Calculations with r2SCAN in VASP are used to determine the strain along [001] under uniaxial stress at which B8SbAsP6 (Amm2) attains a density of 3.92 g/cm³, to within 0.01 g/cm³. Runs are possible at no settings other than -3.6, -2.4, -1.2 and 0 %, so the question can be answered only to within the spacing of this set.

Starting at 0 %, one obtains 3.87 g/cm³. It is known that stretching a crystal usually lowers its density. With the current value too low, this fixes the side on which the search must continue, and the run with −1.2 % returned 3.90 g/cm³. Taking the last two results as lying on a straight line gives an estimate of about −2.0 % for the target. The closest setting available is −2.4 %, where the calculation gives 3.93 g/cm³. The value is within the tolerance, so the search stops at this point.